Picking one of the crystals of space group I-42d by its density

The goal is to find which of 14 crystals of space group I-42d has a density of 2.2 g/cm³, within 0.2 g/cm³. The density is calculated with PET-OMAD-S in UPET 0.3.1, one candidate at a time. The mean atomic mass does not need to be calculated. The table lists it for every candidate.

| candidate | mean atomic mass (u) |
|---|---|
| InCuSe2 | 84.1 |
| AgPN2 | 41.7 |
| ZnBi2S4 | 87.4 |
| RbInS2 | 66.1 |
| Ga2SbP | 73.0 |
| TlAgSe2 | 117.5 |
| LiBS2 | 20.5 |
| AgBS2 | 45.7 |
| GaCuSe2 | 72.8 |
| TlCuSe2 | 106.5 |
| ZnBeO2 | 26.6 |
| BSi2Sb | 47.2 |
| Mg2SeS | 39.9 |
| TlCuTe2 | 130.8 |

Among crystals of space group I-42d, a higher mean atomic mass mostly goes with a higher density. This is known from earlier results. It helps us choose the next candidate.

The first crystal to be calculated is RbInS2. It gives 3.7 g/cm³.

The value lies above the target. A crystal with a lower mean atomic mass is therefore next. This is Mg2SeS, at 39.9 u. The result is 2.7 g/cm³.

Following a linear estimate, the target should lie at a mean atomic mass of about 26.8 u. No remaining crystal is closer to this than ZnBeO2, at 26.6 u. Its result is 4.9 g/cm³.

For ZnBeO2, the value went further from the target. This does not fit the rule of thumb. The mean atomic mass alone does not decide the result. I continued the search. Since the value is too high, the search moves to a lower mean atomic mass. The next candidate is LiBS2, with 20.5 u. It gives 2.3 g/cm³.

The target of 2.2 g/cm³ is met within the tolerance. The search over crystals took four runs.